Finding a crystal with a set Debye temperature among crystals of space group Pm

The goal is a Debye temperature of 320.8 K, to within 8.0 K, among 14 crystals of space group Pm. Candidates are calculated one after another with PBE in VASP.

The mean nearest-neighbour distance of each candidate is known from earlier calculations:

| candidate | mean nearest-neighbour distance (Å) |
|---|---|
| AlInSbAs | 2.61 |
| Si3Ge2SnN8 | 1.79 |
| AlGaSbAs | 2.54 |
| BaTiSO2 | 2.12 |
| SrPbS2O6 | 1.77 |
| Cd4TeSeS2 | 2.62 |
| Pt3IrSi4 | 2.43 |
| Al2GaInSb2As2 | 2.57 |
| Si5Sn3 | 2.45 |
| Al2In2SbAs2P | 2.51 |
| Al4As3P | 2.44 |
| Ga4TeSeS2 | 2.41 |
| MgZnCdHgSe4 | 2.57 |
| Cs3KAg2As2 | 3.13 |

Among crystals of space group Pm, a larger mean nearest-neighbour distance has mostly gone with a lower Debye temperature in earlier results, and the search uses this.

Al2In2SbAs2P comes first and gives 287.7 K. The value falls short of the target, so the next candidate has a smaller mean nearest-neighbour distance. Ga4TeSeS2, at 2.41 Å, gives 210.6 K. Ga4TeSeS2 breaks the rule of thumb: its result lies further from the target, so more than the mean nearest-neighbour distance plays a part. Since that is too low, BaTiSO2, with a smaller mean nearest-neighbour distance of 2.12 Å, is next. Result: 317.8 K. This crystal is the one sought, and the search ends here.